This report follows a search among 11 crystals of space group P2_1/c. The target is a mean nearest-neighbour distance of 1.81 Å within 0.03 Å, and we calculate each candidate with LDA in VASP.

The table below lists the mean atomic mass of each candidate, which is already known.

```
candidate  mean atomic mass (u)
BaLa2HfO6                  69.0
SnAs2O7                    38.1
GeSnSe4                    84.5
SiTe2O6                    42.1
La2HfPbO6                  76.0
WO3                        58.0
HfS2                       80.9
CaLa2HfO6                  59.2
HfO2                       70.2
HfSe2                     112.1
OsSbSe                    130.3
```

Among crystals of space group P2_1/c, a higher mean atomic mass mostly goes with a larger mean nearest-neighbour distance, according to earlier results. The search uses this to pick candidates. Our first calculation, for HfSe2, yields a mean nearest-neighbour distance of 2.62 Å. The last value lies above the target, so the next candidate needs a lower mean atomic mass. We choose SiTe2O6 (42.1 u), which gives 1.80 Å. The result for SiTe2O6, 1.80 Å, meets the target of 1.81 Å, so we stop here.